Problem: 12 crystals that contain iron are candidates for a minimum direct gap of 1.91 eV, within 0.06 eV. We calculate them one by one with PBE in GPAW 26.7.0. Below, mean nearest-neighbour distance for each candidate, taken from earlier calculations.

```
candidate,structure,mean nearest-neighbour distance (Å)
Mg2FeH6,Fm-3m,1.7201
FeP2,Pnnm,2.2475
SrMg2FeH8,P-3m1,1.7784
ZrFeO3,R3c,2.0703
BaSrFeH6,F-43m,1.8763
FeF2,P4_2/mnm,2.0056
TaNbAl2Fe4,R-3m,2.5628
Cs2CdFeSi6N6,Fm-3m,2.0142
FePb2H6,Fm-3m,1.8426
Sr2FeH6,Fm-3m,1.8499
SrMgFeH6,F-43m,1.7945
Ca2FeH6,Fm-3m,1.8028
```

Earlier results for crystals that contain iron show mean nearest-neighbour distance and minimum direct gap mostly moving in opposite directions: a larger mean nearest-neighbour distance, a smaller minimum direct gap. The next candidate is chosen accordingly.

The first candidate is Ca2FeH6, with a minimum direct gap of 1.44 eV. This is too low, so a crystal with a smaller mean nearest-neighbour distance comes next: Mg2FeH6, with a mean nearest-neighbour distance of 1.7201 Å. It gives 1.87 eV. This is the crystal sought, found after two runs.